**Finding the biaxial strain in its plane at which MgCdCl4 (single layer) reaches a chosen electron affinity**

Calculations with PBE in GPAW are used to find out which biaxial strain in its plane brings the electron affinity of MgCdCl4 (single layer) to 3.93 eV, to within 0.02 eV. No settings other than 0, +0.8, +1.6 and +3.2 % can be used in the calculations.

A first run is made at +3.2 %, and it gives 3.99 eV. Since the first result was too high and it came from the setting at the very end of the range, the search had to move in the only direction left. This led to +0.8 %, which gave 3.84 eV. A linear estimate from the last two runs gives about +2.24 %. The next run is therefore made at +1.6 %, the nearest available setting, and gives 3.89 eV. Between +1.6 % and +3.2 % there are no further settings to try, and the target of 3.93 eV lies between their results without either being within the tolerance. The closest result is 3.89 eV, obtained with +1.6 %. A straight line between the two points crosses the target at about +2.24 %.

The table below lists all the runs described above, in the order in which they were made.

| strain (%) | electron affinity (eV) |
|---|---|
| 3.2 | 3.99 |
| 0.8 | 3.84 |
| 1.6 | 3.89 |